**The biaxial strain in the (001) plane at which Hf2P3I3 (Pm) reaches the wanted density**

We looked for the biaxial strain in the (001) plane that brings the density of Hf2P3I3 (Pm) to 5.77 g/cm³, with a tolerance of 0.02 g/cm³, using rev-vdW-DF2 in CP2K 2026.2. The runs were limited to -2, -1, 0, +1 and +2 %, so no other settings were available to us.

The first run, at 0 %, gives 5.69 g/cm³.
Our current value is too low. From physics we expect that stretching a crystal usually lowers its density. Following that, we chose -1 %, and it gave 5.76 g/cm³.
That is within the tolerance, so the search stops here.